## Tuning the density of HfN (rock salt) by strain along [001] under uniaxial stress

At which strain along [001] under uniaxial stress does the density of HfN (rock salt) reach 13.60 g/cm³, within 0.01 g/cm³? We answered this with calculations using RPBE in SIESTA. Calculations are available only at -3, -2, -1 and 0 %, so the answer is limited to these settings.

We started at 0 %, which gives 13.33 g/cm³. So far the result is too low. Because stretching a crystal usually lowers its density, the search continued with -2 % and obtained 13.51 g/cm³. A straight line through the last two runs reaches the target at about -3.0 %. The nearest available setting is -3 %, which gives 13.60 g/cm³. The result falls within the tolerance, so no further runs are needed. In total the search took three runs.